Locating a target density for VTeO4 (P2_1/c) by varying the biaxial strain in the (100) plane

The question is at which biaxial strain in the (100) plane the density of VTeO4 (P2_1/c) reaches 5.19 g/cm³, to within 0.01 g/cm³. Calculations with UPET 0.3.1 at the PET-OMat-S+D3(BJ) level are used to answer it. Calculations are, however, available only at 0, +0.5, +1 and +1.5 %, so the answer must be drawn from these settings alone.

We begin at 0 %, which gives 5.28 g/cm³. Because stretching a crystal usually lowers its density, a value that is too high indicates which side of the range to explore. The next run, at +0.5 %, yields 5.24 g/cm³.

Drawing a straight line through the two most recent results, one expects the target at roughly +1.12 %. At +1 %, the nearest available setting, the value is 5.21 g/cm³. A straight line through the last two runs reaches the target at about +1.33 %. The nearest available setting is +1.5 %, which gives 5.18 g/cm³. As this is within the tolerance of the target, the search is complete, having required four runs in all.